The aim was to find which of 13 crystals of four elements has a minimum direct gap of 3.556 eV to within 0.100 eV. Candidates were calculated one after another with VASP 6.6.1 at the HSE03 level. Prior to these calculations, all structures were relaxed at the PBEsol level. The mean atomic mass of each candidate, which is already known, is listed in the following table.

\begin{tabular}{lrr}
\hline
candidate & structure & mean atomic mass (u) \\
\hline
Cs2InAgBr6 & Fm-3m & 96.8 \\
BaTi2PbO6 & Fm-3m & 53.6 \\
SrCaTi2O6 & P4mm & 31.9 \\
KSc2CuO4 & C2/m & 32.1 \\
ZnCdTeSe & P3m1 & 96.1 \\
KNa4AuSb2 & R-3m & 71.4 \\
TiSnPb2O6 & I4mm & 67.7 \\
K2CuAsCl6 & Fm-3m & 42.9 \\
MgGaInO4 & R3m & 39.0 \\
MgZnHgTe3 & Imm2 & 112.2 \\
Zn2Cd2SeS3 & P3m1 & 66.3 \\
TiSnPb2O6 & P4mm & 67.7 \\
YSc4GaN6 & P4mm & 35.2 \\
\hline
\end{tabular}

The choice of the next candidate was based on earlier results for crystals of four elements, according to which a higher mean atomic mass is mostly accompanied by a smaller minimum direct gap.

Initially, BaTi2PbO6 was calculated, and its minimum direct gap was found to be 3.020 eV. As the value was too low, MgGaInO4 was taken next because of its lower mean atomic mass of 39.0 u. A value of 3.619 eV was obtained. Since this result lies within the tolerance, the search was concluded with this crystal.